## Band gap of SiCO4 (C222_1) as a function of pressure

At which pressure does SiCO4 (C222_1) reach a band gap of 9.1 eV, within 0.1 eV? Runs with PBE0@PBE in GPAW 26.7.0 answer this. Before this step, each structure was relaxed with PBE. Only 0, 5, 10 and 15 GPa are open for calculation.

First run at 15 GPa gives 9.7 eV. Too high on the first run, which already used an extreme setting. The search can only continue on the opposite side. 10 GPa gives 9.6 eV. Still short of the target. Further on, at 5 GPa: 9.4 eV. The last two runs put the target at about -2.5 GPa on a straight line. The closest setting, 0 GPa, gives 9.1 eV. This is within tolerance of the target, so the search ends.